This part looks for the biaxial strain in the (0001) plane that gives TaNb2CN2 (P-6m2) a mean nearest-neighbour distance of 2.21 Å, within 0.01 Å. All runs use PBEsol in VASP. The settings we can compute are limited to 0, +1.5, +3 and +4.5 %.

To begin with, we calculate at +4.5 % and get 2.26 Å. So far the result is too high. We know that stretching a crystal usually moves its atoms apart, and that points the search toward +3 %. The run with +3 % gave 2.24 Å.

That moved in the right direction, though not far enough. The next run is at +1.5 %, further on, and gives 2.23 Å. The last step went the right way but not far enough, so we go further, to 0 %. That gives 2.21 Å. This is close enough to the target of 2.21 Å, and the search ends after four runs.